### Search for the strain along [010] under uniaxial stress that yields a target volume per atom in ZnCd5Se5S (Cm)

The strain along [010] under uniaxial stress at which the volume per atom of ZnCd5Se5S (Cm) reaches 27.12 Å³, within 0.01 Å³, is determined from r2SCAN calculations performed with VASP. Only the settings -1.2, 0, +1.2 and +2.4 % were accessible to the calculations.

A value of 27.22 Å³ results from the initial calculation at 0 %.

-1.2 % was tried next, because the value so far was too high and stretching a crystal usually gives it more volume. It gave 27.12 Å³.

With this value, the target of 27.12 Å³ is reached within the tolerance after two runs, and the search was stopped.